**Searching films with (110) faces for a target ionisation energy**

We searched 10 films with (110) faces for an ionisation energy of 5.63 eV (tolerance 0.10 eV), calculating one candidate after another with RPBE in Quantum ESPRESSO 7.5. The crystal structures had been relaxed beforehand with PBEsol.

Earlier calculations give the band gap of each candidate:

```
candidate    crystal structure             film  band gap (eV)
YVO4(110)             I4_1/amd            7.5 Å            2.8
NaBS2(110)              P2_1/c            8.5 Å            2.1
ZrHfO4(110)             I4_1/a            3.6 Å            3.8
C(110)                 diamond  5.0 Å, H-capped            2.2
CdTe(110)          zinc blende           20.6 Å            1.2
CdSe(110)          zinc blende            8.6 Å            1.5
TiO2(110)             I4_1/amd            6.7 Å            2.3
ScCoTe(110)       half-Heusler            8.4 Å            0.2
ZnS(110)           zinc blende           17.1 Å            2.5
CsF(110)             rock salt           17.1 Å            4.2
```

For films with (110) faces, earlier results show that a larger band gap mostly goes with a higher ionisation energy. The choice of candidate follows this. We began with YVO4(110), which gives 7.35 eV. That is too high, so next is a crystal with a smaller band gap: CdSe(110), at 1.5 eV. It gives 5.59 eV. That identifies the crystal sought, and no further candidates are needed.